The task is to find a share of Ta replaced by W for Ta3NbC3 (R3m). At that share of Ta replaced by W, the mean nearest-neighbour distance should be 2.162 Å, within 0.002 Å. Calculations with PBE in SIESTA answer this. The settings at which a calculation may be performed are restricted to 0, 16.7, 66.7, 83.3 and 100 %.

The first result is 2.192 Å. It comes from the run at 16.7 %. The value is too high. With one run, the direction is open. A second run at 83.3 % yields 2.166 Å. A straight line through the last two runs reaches the target at about 94 %. The nearest available setting is 100 %. It gives 2.161 Å. The value is close enough to the target. No further runs are needed.